Screening crystals of three elements for a wanted value of the mean nearest-neighbour distance

The mean nearest-neighbour distance is to be calculated with rSCAN in VASP 6.6.1, one crystal at a time, until one of 15 crystals of three elements is found with a value of 2.5006 Å, within 0.0200 Å.

The following table lists the candidates with their mean atomic mass, which is known beforehand.

\begin{tabular}{lr}
\hline
candidate & mean atomic mass (u) \\
\hline
Fe3Co2Pt (P-3m1) & 80 \\
TiTa3P4 (Pm-3m) & 89 \\
In2AsP (P-4m2) & 84 \\
EuRhGe3 (I4mm) & 95 \\
Zn3SeS2 (P3m1) & 57 \\
LuPtSn (P-62m) & 163 \\
GaAlP2 (P3m1) & 40 \\
ScInO3 (C2/m) & 42 \\
Zr2Hf3N5 (R-3m) & 79 \\
WMoN2 (Pmc2\_1) & 77 \\
TiPt6Si2 (P-6) & 142 \\
MnCo2Pb (Heusler) & 95 \\
ZnSnN2 (P3m1) & 53 \\
Ga3InAs4 (Cm) & 78 \\
Cd2TeS (P3m1) & 96 \\
\hline
\end{tabular}

In earlier results for crystals of three elements, those with a higher mean atomic mass mostly also had a larger mean nearest-neighbour distance. This trend is used to decide which candidate to try next. The first run is for Zn3SeS2 and gives 2.3478 Å. Since the value is too low, the next crystal should have a higher mean atomic mass. The choice is Fe3Co2Pt, at 80 u, and it yields 2.4533 Å. From the last two points, a straight line suggests a mean atomic mass of about 90 u. Among those left, TiTa3P4 is closest at 89 u. Its result is 2.5131 Å. This value satisfies the tolerance, and the search among the crystals stops with this one.